Which of 11 crystals of the Cu3Au type has a shear modulus of 84.3 GPa, within 3.0 GPa? The shear modulus is calculated for one candidate at a time, with PBE in VASP.

Table of volumes per atom, one per candidate, from earlier calculations:

| candidate | volume per atom (Å³) |
|---|---|
| SrGa3 | 23.25 |
| Co3Tc | 11.34 |
| LuMg3 | 24.56 |
| Ni3Ge | 11.46 |
| CoAg3 | 16.49 |
| Al3Rh | 14.54 |
| LaBi3 | 31.66 |
| CoAu3 | 16.64 |
| CoCu3 | 11.76 |
| Ni3Pd | 12.10 |
| GaNi3 | 11.52 |

The search relies on earlier results for crystals of the Cu3Au type. In these, the shear modulus is mostly lower where the volume per atom is larger. The search starts with CoCu3, which gives 50.4 GPa. The result is below the target. Co3Tc has a smaller volume per atom (11.34 Å³) and is tried next. It gives 135.2 GPa. The result is above the target. GaNi3 has a larger volume per atom (11.52 Å³) and is tried next. It gives 76.5 GPa. The value is too low, so the search moves to a smaller volume per atom. Ni3Ge has 11.46 Å³, and its result is 86.0 GPa. This crystal fits. The search is complete after four runs.